# Screening crystals of space group C222 by band gap

To find which of 13 crystals of space group C222 reaches a band gap of 4.8 eV (within 0.2 eV), I calculated candidates one after the other using HSE06@PBE in GPAW. These calculations start from structures that had already been relaxed with r2SCAN.

Each candidate's mean atomic mass was known in advance:

| candidate | mean atomic mass (u) |
|---|---|
| ZnBe2Br6 | 62.5 |
| Al4GaInAs6 | 61.8 |
| Zn2BeF6 | 28.2 |
| Al2GaN3 | 27.6 |
| Zn3Te2Se | 88.4 |
| Al6SbAs4P | 51.2 |
| Zr3HfO8 | 48.3 |
| ZrHf2O6 | 60.5 |
| Hf2GeO6 | 58.4 |
| HfSi2O6 | 36.7 |
| GePb2O6 | 64.8 |
| ZrSi2O6 | 27.0 |
| ZrHfSn2S8 | 63.6 |

To choose, I relied on what earlier results show for crystals of space group C222: where the mean atomic mass is higher, the band gap is mostly smaller.

The first candidate was Al6SbAs4P, and its band gap came out as 1.8 eV. To bring the value up, I chose Al2GaN3, with a lower mean atomic mass of 27.6 u, and it gave 4.6 eV. This one fits, and the search ended after two runs.